The target is a band gap of 2.23 eV for ZnSe (wurtzite), within 0.03 eV, and the variable to adjust is the thickness of a film with (10-10) faces. Each run was a calculation with r2SCAN in VASP 6.6.1. Only a fixed set of settings was available for the calculations, namely 3.5, 7, 10.5 and 14 Å, so the answer has to be one of these.

The search began with a run at 14 Å, giving 2.16 eV. The first run used the setting at one end of the available range, and the value it gave was too low. This meant that only the settings on one side of it were left to try, so the next run used 10.5 Å, which gave 2.24 eV. This lies close enough to the target of 2.23 eV, and the search was therefore stopped after two runs.